Adjusting the strain along [0001] under uniaxial stress to reach a set uniaxial stress in Mo2TeSe3 (P3m1)

At which strain along [0001] under uniaxial stress does the uniaxial stress of Mo2TeSe3 (P3m1) come to 0.9 GPa, within 0.1 GPa? This was determined from PBE+D3(BJ) calculations performed in GPAW. Runs are available at -1.5, -0.75, +0.75 and +1.5 % and at no other settings.

The first run was performed at +0.75 % and gave 0.5 GPa. It is known that more stretching needs more tensile stress. With the current value too low, the search moved to +1.5 %, where the result was 0.9 GPa. The result is within the tolerance, and no further runs were needed. In total the search took two runs.